**Screening crystals that contain tellurium for a target density**

This section follows a search through 11 crystals that contain tellurium for a density of 4.9 g/cm³, with a tolerance of 0.1 g/cm³, where each candidate was calculated in turn with PBEsol in VASP. The candidates are listed below together with their mean atomic mass, known in advance.

| candidate | mean atomic mass (u) |
|---|---|
| KTe2O6 (Fd-3m) | 43 |
| CuTeCN (R3m) | 54 |
| BiSbTe2Se (Imm2) | 133 |
| Hg4Te2SeS (P1) | 146 |
| CdAg2SnTe2Se2 (C2) | 108 |
| MoTe2O9 (P-3m1) | 41 |
| MgZn3Te2SeS (Pm) | 73 |
| ZnSn3Te4 (P4/mmm) | 116 |
| MoSnTe2S2 (Imm2) | 89 |
| Sr2TiMnTe6 (P-3m1) | 104 |
| ZnHg3Te4 (Cm) | 147 |

For crystals that contain tellurium, previous results indicate that the density is mostly higher when the mean atomic mass is higher, and the search made use of this.

ZnHg3Te4 is taken first, and its density comes to 7.4 g/cm³. Being too high, the result leads to MgZn3Te2SeS, a candidate with a lower mean atomic mass of 73 u. Its calculation gives 4.8 g/cm³. The value is close enough to 4.9 g/cm³ to identify this crystal as the one sought, after two runs.